Using PBE in the unnamed plane-wave code, we look through 10 crystals that contain indium one by one for a maximum zone-centre phonon frequency without LO shift of 371 cm⁻¹, within 10 cm⁻¹.

The table below lists the mean nearest-neighbour distance for each candidate, taken from earlier calculations.

\begin{tabular}{lr}
\hline
candidate & mean nearest-neighbour distance (Å) \\
\hline
Mg3InB (Pm-3m) & 2.52 \\
YGa2InN4 (Cm) & 2.11 \\
InAg3O2 (R-3m) & 2.14 \\
In2AsP (P-4m2) & 2.62 \\
InBP2 (P3m1) & 2.14 \\
AlGaIn2AsP3 (Pmm2) & 2.46 \\
Al2In2Sb3As (R3m) & 2.67 \\
AlGaIn2Sb4 (P3m1) & 2.76 \\
YInN2 (P4/nmm) & 2.31 \\
InAsTeS2 (Imm2) & 2.49 \\
\hline
\end{tabular}

For crystals that contain indium, previous results suggest that the maximum zone-centre phonon frequency without LO shift is usually lower when the mean nearest-neighbour distance is larger. This steers the search.

We start with InAg3O2, which gives 463 cm⁻¹. Since the value is too high, a crystal with a larger mean nearest-neighbour distance comes next. That is YInN2, at 2.31 Å, and it yields 579 cm⁻¹. Contrary to the rule of thumb, YInN2 takes us further from the target. The mean nearest-neighbour distance evidently does not decide everything, and we carry on. Since the value is too high, a crystal with a larger mean nearest-neighbour distance comes next. That is Al2In2Sb3As, at 2.67 Å, and it yields 336 cm⁻¹. The last two results, taken on a straight line, reach the target at a mean nearest-neighbour distance of approximately 2.62 Å. The candidate closest to this value is In2AsP (2.62 Å), for which the result is 279 cm⁻¹. The result for In2AsP has moved away from the target, against the rule of thumb, so the mean nearest-neighbour distance is clearly not all that counts. The search continues. Since the value is too low, a crystal with a smaller mean nearest-neighbour distance comes next. That is AlGaIn2AsP3, at 2.46 Å, and it yields 378 cm⁻¹. That makes this the crystal we were after, and the search is complete.